Here we search for the biaxial strain in the (001) plane that gives Zr2SiGeO8 (I-4) a band gap of 4.865 eV, to within 0.010 eV. The calculations are done with rSCAN, using GPAW 26.7.0. The atomic positions and cell shapes come from an earlier relaxation with PBEsol. Only the following settings are open to us for calculations: -3, -2, -1 and 0 %. Any answer must come from one of these.

To start, we run the calculation at 0 %. It gives 4.703 eV.

With −2 %, the next run gives 4.865 eV. We chose this setting because the first run, made at one end of the range, gave a value that was too low, which leaves only the settings on one side. That result lies within the tolerance, and we can stop here. The search took two runs.